Below, the biaxial strain in its plane is varied for Ge2SeS (single layer) until its band gap lies within 0.02 eV of 1.25 eV. The calculations were done in FLEUR with LDA (VWN). All crystal structures were first relaxed with PBEsol, and the calculations were then done on those structures. Keep in mind that runs exist for -1.2, 0, +1.2 and +2.4 % only.

Starting at 0 %, we obtain 1.03 eV. The result is below the target. A single run does not tell us the direction, so a second one follows at +1.2 %, giving 1.16 eV. From a linear estimate based on the last two runs, the target should lie at about +2.0 %. Running at +2.4 %, the closest available setting, gives 1.25 eV. Since this is within the tolerance, the search is complete.